Dependence of the volume per atom of MgZn4S5 (R3m) on the biaxial strain in the (0001) plane

At what biaxial strain in the (0001) plane does the volume per atom of MgZn4S5 (R3m) come to 21.119 Å³, within 0.060 Å³? To find out, calculations were run with PBE in Quantum ESPRESSO. Calculations are available only at the settings -1.5, 0, +1.5 and +3 %.

Starting at 0 %, the calculation produces 20.688 Å³. The value so far is too low. Since stretching a crystal usually gives it more volume, the next run used +1.5 %, which gave 21.111 Å³. This is close enough to the target of 21.119 Å³, and the search stops.